Finding the biaxial strain in the (001) plane that gives TiNbN2 (P4/mmm) a chosen density

For TiNbN2 (P4/mmm), what biaxial strain in the (001) plane gives a density of 6.78 g/cm³ within 0.02 g/cm³? Calculations with PET-MAD-S 1.6, done in UPET, will tell us. The available settings are -1.5, -0.75, 0, +0.75 and +1.5 %. Any answer therefore has to be one of these values.

A first run at 0 % returns 6.88 g/cm³. The result so far is too high. Since stretching a crystal usually lowers its density, the next setting should lie on the side that corrects this, so we ran +1.5 %, which gave 6.71 g/cm³. From a linear estimate based on the last two runs, about +0.88 % should reach the target. The closest setting available is +0.75 %, giving 6.79 g/cm³. That is close enough to the target of 6.78 g/cm³, and no further runs were needed. In total the search took three runs.